The aim here is an electron affinity of 4.69 eV for LiAgF2 (Pmn2_1), accurate to 0.03 eV, and the setting to vary is the thickness of a film with (100) faces. All runs use PBE in ABINIT. It is worth stating the constraint explicitly: the only settings available for runs are 4.7, 6.3, 7.8 and 9.4 Å.

The first run, at 9.4 Å, gives 4.80 eV.

With the first run at one end of the range and its value too high, there is only one direction left to search. 7.8 Å comes next and yields 4.69 eV.

With this the target of 4.69 eV is reached within the tolerance, and the search ends after two runs.